**Finding the biaxial strain in the (010) plane at which Fe3Co2 (C2/m) reaches a set mean nearest-neighbour distance**

I search for the biaxial strain in the (010) plane that gives Fe3Co2 (C2/m) a mean nearest-neighbour distance of 2.4521 Å (tolerance 0.0010 Å), calculating with PET-OMat-S in UPET. Runs are possible at -1, 0, +1 and +2 % only, so I have to work with those points.

First run at 0 %: 2.4489 Å. The value so far is too low. Since stretching a crystal usually moves its atoms apart, I moved to +2 %, which gives 2.4636 Å.

Since the target falls between 0 % and +2 %, the next run is at +1 %, which gives 2.4561 Å. Search finished with no setting inside the tolerance. 0 % and +1 % sit next to each other and their results enclose 2.4521 Å. The better of the two is 0 %, giving 2.4489 Å. A straight line through both results crosses 2.4521 Å at about +0.4 %.

All runs described above are listed below in the order I made them.

```
strain (%),mean nearest-neighbour distance (Å)
0,2.4489
2,2.4636
1,2.4561
```